We search 13 crystals of three elements for a crystal whose volume per atom is 9.58 Å³ to within 1.00 Å³. Each candidate is calculated separately with r2SCAN+D4, using VASP 6.6.1. The mean atomic mass of each candidate is already known and is listed below.

```
candidate     structure  mean atomic mass (u)
AlGa2P3            P3m1                 43.23
GaAlSb2            P3m1                 85.06
BiSBr              Pnma                106.98
NaHO               Pbcm                 13.33
Cd2TeSe             R3m                107.85
GaTlS2             P3m1                 84.56
BiSbTe3            P2/m                142.71
CaMg2As2          P-3m1                 47.71
Al4SbN3              Cm                 33.96
Mg2SbSe2       P6_3/mmc                 65.66
CsKS       half-Heusler                 68.02
Cd6Te5Se           P31m                115.95
MgZnO2             C2/m                 30.42
```

We can use a trend from earlier results for crystals of three elements: those with a higher mean atomic mass mostly show a larger volume per atom.

We start with Mg2SbSe2, which gives 25.23 Å³. The result is too high. Going to a lower mean atomic mass leads us to MgZnO2 (mean atomic mass 30.42 u), with a result of 9.43 Å³. With this result inside the tolerance, the search stops here, after two runs.